Calculations with r2SCAN in GPAW 26.7.0 are used to locate the biaxial strain in the (010) plane at which the mean nearest-neighbour distance of AlInSbP (Pmm2) reaches 2.519 Å to within 0.002 Å. Runs are limited to -1.5, -0.75, 0, +0.75 and +1.5 %, and no intermediate settings are available.

We begin at 0 %, which gives 2.528 Å. Physically, stretching a crystal usually moves its atoms apart. As the value so far is too high, the next run was made with -0.75 %, which yields 2.519 Å. The target value is thus reached within the tolerance, and the search ends at this point.